Goal: find, among 12 films with (100) faces, one with an ionisation energy of 3.7 eV (±0.1 eV). Each candidate is calculated in turn with PBE+D3(BJ) in VASP. The structures were relaxed with PBEsol beforehand.

Previous calculations provide the band gap for each candidate, listed below.

<table>
<tr><th>candidate</th><th>crystal structure</th><th>film</th><th>band gap (eV)</th></tr>
<tr><td>MgZnGe3O8(100)</td><td>–</td><td>10 Å, Zn at the surface</td><td>3.135</td></tr>
<tr><td>NaZnP(100)</td><td>P4/nmm</td><td>12.0 Å</td><td>0.784</td></tr>
<tr><td>Al2BSbAs2(100)</td><td>Imm2</td><td>3.9 Å</td><td>1.562</td></tr>
<tr><td>Al3GaInAs5(100)</td><td>Imm2</td><td>8.1 Å</td><td>0.920</td></tr>
<tr><td>Al4N3F3(100)</td><td>C2</td><td>16.2 Å</td><td>1.677</td></tr>
<tr><td>ZnCd2SeS2(100)</td><td>Imm2</td><td>6.1 Å</td><td>1.858</td></tr>
<tr><td>Bi2SO2(100)</td><td>I4/mmm</td><td>7.6 Å</td><td>1.719</td></tr>
<tr><td>BaZnAsF(100)</td><td>P4/nmm</td><td>6.3 Å</td><td>0.647</td></tr>
<tr><td>In2PN(100)</td><td>–</td><td>8 Å, P at the surface</td><td>0.872</td></tr>
<tr><td>SiO2(100)</td><td>P4_32_12</td><td>12.6 Å</td><td>2.495</td></tr>
<tr><td>NaZnAs(100)</td><td>P4/nmm</td><td>10.3 Å</td><td>0.198</td></tr>
<tr><td>ZnCd4Se3S2(100)</td><td>Imm2</td><td>8.3 Å</td><td>1.652</td></tr>
</table>

The choice uses a trend from earlier results for films with (100) faces: where the band gap is larger, the ionisation energy is mostly higher too. The first candidate is SiO2(100), with an ionisation energy of 6.8 eV. Above the target. A smaller band gap is tried with NaZnAs(100) (0.198 eV), which gives 3.7 eV. That is the one, so no further candidates need to be checked.